## MgZn3O4 (Amm2): finding the right strain along [001] under uniaxial stress for a target volume per atom

Take MgZn3O4 (Amm2). Which strain along [001] under uniaxial stress gives it a volume per atom of 12.95 Å³, to within 0.01 Å³? We'll find out by running PBE in VASP. Runs are possible at 0, +0.75, +1.5 and +2.25 %. That's the full list.

The first run is at 0 %, and it gives 12.90 Å³. Our value is too low. Because stretching a crystal usually gives it more volume, the next step is +1.5 %. It gives 12.99 Å³. Put a straight line through those two points. The target sits at roughly +0.83 %. We run +0.75 %, the nearest setting, and get 12.95 Å³. That is inside the tolerance. We end the search after three runs.